This section identifies which of 11 crystals that contain indium has a minimum direct gap of 1.34 eV, within 0.04 eV. The minimum direct gap is calculated for one candidate at a time with HSE06 in VASP. The calculations start from structures that had already been relaxed with r2SCAN+D3(BJ). The mean atomic mass of each candidate is already known and is listed below.

```
candidate         mean atomic mass (u)
In2SeS (Pm)                       85.2
GaInSe2 (R3m)                     85.6
GaInSeS (R3m)                     73.9
In2TeSe (P-6m2)                  109.1
In2SeS (R3m)                      85.2
GaIn3Se3S (P3m1)                  85.4
Zn3In2S6 (P3m1)                   56.2
In2S3 (R-3m)                      65.2
InSe (P6_3/mmc)                   96.9
InS (P6_3/mmc)                    73.4
In4Se3S (P3m1)                    91.0
```

Earlier results for crystals that contain indium show that those with a higher mean atomic mass mostly have a smaller minimum direct gap. This trend guides the choice of candidates. The first candidate is GaInSeS, with a minimum direct gap of 1.56 eV. As the result exceeds the target, the next candidate has a higher mean atomic mass. This is In2SeS (Pm), at 85.2 u, which gives 1.49 eV. Since the result is too high, In4Se3S is chosen next for its higher mean atomic mass (91.0 u). Its calculation yields 1.23 eV. The last two results, taken on a straight line, point to a mean atomic mass of about 88.5 u. The closest remaining crystal, GaInSe2 with 85.6 u, gives 1.27 eV. The value lies below the target. The search therefore moves to GaIn3Se3S, with a lower mean atomic mass of 85.4 u, and obtains 1.33 eV. This crystal thus meets the target of 1.34 eV within the tolerance and ends the search after five runs.